**Selecting from crystals of two elements by maximum instantaneous d-shell moment**

Among 10 crystals of two elements, we look for one whose maximum instantaneous d-shell moment equals 1.588 μB to within 0.050 μB. The maximum instantaneous d-shell moment is calculated with PBEsol+DMFT in w2dynamics 1.1.5 on the bands of Quantum ESPRESSO 7.5, one candidate after another. The starting point for these calculations was a set of structures already relaxed with r2SCAN. The calculations assume a paramagnet at 600 K. The table below gives the maximum lasting d-shell moment of every candidate, taken from earlier calculations.

| candidate | max. lasting moment of a d shell (μB) |
|---|---|
| VGa (Cmcm) | 0.28 |
| Pd3Sn (Cu3Au type) | 0.02 |
| Al2Ni (I4/mcm) | 0.01 |
| Cr2C (I4/mcm) | 0.22 |
| TaNb (R-3m) | 0.00 |
| Sc7Ti (P-6m2) | 0.55 |
| InFe5 (Cmmm) | 2.32 |
| FeSn (P6/mmm) | 1.58 |
| PdRh2 (Immm) | 0.22 |
| FeSi (P2_13) | 0.29 |

For crystals of two elements, earlier results suggest that the maximum lasting d-shell moment and the maximum instantaneous d-shell moment tend to rise together: a larger maximum lasting d-shell moment mostly comes with a larger maximum instantaneous d-shell moment. This helps us choose among the candidates.

The first candidate is Al2Ni, and the calculation gives a maximum instantaneous d-shell moment of 0.945 μB.

To raise the result, a candidate with a larger maximum lasting d-shell moment is selected: Sc7Ti (0.55 μB), giving 1.780 μB.

By a linear estimate from the last two results, the target should lie at a maximum lasting d-shell moment of about 0.43 μB. The candidate left that comes nearest is FeSi, with 0.29 μB, and its result is 1.621 μB.

This crystal thus meets the target of 1.588 μB within the tolerance, and the search is complete after three runs.